Finding the biaxial strain in the (001) plane that gives AlInAs2 (P-4m2) a target volume per atom

At which biaxial strain in the (001) plane does the volume per atom of AlInAs2 (P-4m2) reach 24.8 Å³, within 0.1 Å³? I answer this with PBEsol calculations in VASP 6.6.1. I could only run the calculations at -2.4, -1.2, 0, +1.2 and +2.4 %.

Starting at 0 %, I get 25.4 Å³.

So far the result is too high, and stretching a crystal usually gives it more volume. I therefore tried -2.4 % next and got 24.8 Å³. This falls within the tolerance, so I ended the search.